### A search over the biaxial strain in the (001) plane for a target maximum atomic spin moment of Ba2MnCdO4 (P4/mmm)

The task is to find the biaxial strain in the (001) plane that brings the maximum atomic spin moment of Ba2MnCdO4 (P4/mmm) to 2.646 μB, within 0.007 μB. Each run is a calculation with PBEsol in VASP. Only the settings -2.4, -1.2, 0, +1.2 and +2.4 % can be computed. Values between them are not available.

We begin at 0 %. The result is 2.577 μB. This is too low. One run does not show which way to go. A second run is therefore made at +1.2 %. It gives 2.609 μB. On a linear estimate, the target lies at about +2.6 %. The nearest setting we can use is +2.4 %. There the value is 2.642 μB. That value falls within the tolerance, and the search stops here.